# Crystals of the WC type: selection by linear thermal expansion coefficient at 300 K

Which of 11 crystals of the WC type has a linear thermal expansion coefficient at 300 K of 7.7 ×10⁻⁶/K within 0.4 ×10⁻⁶/K? Candidates calculated in turn with PBEsol using Quantum ESPRESSO.

From earlier calculations, shear modulus is already available for each candidate:

| candidate | shear modulus (GPa) |
|---|---|
| LiMg | 9.2 |
| VN | 281.8 |
| HfSe | 84.8 |
| LiIr | 67.0 |
| MoC | 259.4 |
| ZrSe | 80.3 |
| TaN | 257.5 |
| LiPd | 39.1 |
| NbN | 228.3 |
| MoSb | 80.1 |
| ZrTe | 62.0 |

Earlier results for crystals of the WC type show that a higher shear modulus mostly goes with a smaller linear thermal expansion coefficient at 300 K. This guides the choice of candidates here. First candidate: NbN. Linear thermal expansion coefficient at 300 K: 4.2 ×10⁻⁶/K. This is too low, so the next candidate has a lower shear modulus: HfSe, with 84.8 GPa. It gives 7.7 ×10⁻⁶/K. Result for HfSe: 7.7 ×10⁻⁶/K. Within tolerance. Search ends.